The task: find the biaxial strain in the (001) plane that gives ZnBeO2 (Pmn2_1) a volume per atom of 9.227 Å³, within 0.020 Å³. We calculate with SevenNet-l3i5 in SevenNet 0.13.0. The runs exist for -3, -2, -1 and 0 %, and for no other settings.

The first run, at 0 %, gives 9.345 Å³. Physics points the way here: stretching a crystal usually gives it more volume. With the value too high, we pick -1 %. The result is 9.234 Å³. This meets the target of 9.227 Å³. The search ends.